At which strain along [010] under uniaxial stress does the band gap of ZrSi2N4 (Pm) reach 2.012 eV, within 0.020 eV? Calculations with PBE in VASP answer this. Runs can only be done at -3.6, -2.4, -1.2 and 0 %. Nothing in between is available.

A first run at 0 % gives a value of 2.132 eV.

With the first run at an extreme setting giving too high a value, there was only one way to go, and −1.2 % was run next, giving 2.020 eV. This meets the tolerance, which ends the search after two runs.